The question is which of 12 crystals of three elements reaches an effective hole mass of 0.431 mₑ, to within 0.020 mₑ. Each candidate is calculated in turn using PBE+D3 in Quantum ESPRESSO. Before these calculations, the structures were relaxed with a different method, PBEsol. For each candidate, the band gap was already available from earlier calculations:

| candidate | structure | band gap (eV) |
|---|---|---|
| Si2SnC3 | Cmc2_1 | 2.49 |
| Zn6Te5Se | Cm | 1.15 |
| InAlN2 | Cm | 1.14 |
| RbInH4 | I-4m2 | 3.40 |
| LaTeF | P4/nmm | 0.49 |
| Al3Sb2As | P3m1 | 0.43 |
| SiSn5C6 | P31m | 1.54 |
| Ga2AsP | P-4m2 | 1.11 |
| Cd5SeS4 | R3m | 0.75 |
| Al2AsP | R3m | 1.38 |
| Mg6Te5Se | Cm | 2.29 |
| Ga2HgS4 | Ama2 | 0.70 |

Among crystals of three elements, a larger band gap has mostly come with a larger effective hole mass in earlier results. The search used this to decide which candidate to try. Ga2AsP is calculated first, with a result of 0.150 mₑ. The result is below the target, so we choose a crystal with a larger band gap, namely Mg6Te5Se (2.29 eV). It gives 0.443 mₑ. This crystal meets the target within the tolerance, which ended the search after two runs.